Finding the biaxial strain in the (010) plane that gives Zr3Hf2N5 (C2/m) a chosen mean nearest-neighbour distance

We look for the biaxial strain in the (010) plane that brings the mean nearest-neighbour distance of Zr3Hf2N5 (C2/m) to 2.2541 Å, allowing a tolerance of 0.0030 Å. The calculations use PBEsol in VASP. Since calculations could be done at -2.4, -1.2, 0, +1.2 and +2.4 % only, the question must be answered among these values.

At 0 %, the starting point, the result is 2.2379 Å. +2.4 % is the next choice: the value is too low, and stretching a crystal usually moves its atoms apart. It yields 2.2561 Å. We have thus reached 2.2541 Å within the tolerance, and the search finishes here. For the record, interpolating between the runs gives about +2.14 % as the setting for exactly 2.2541 Å.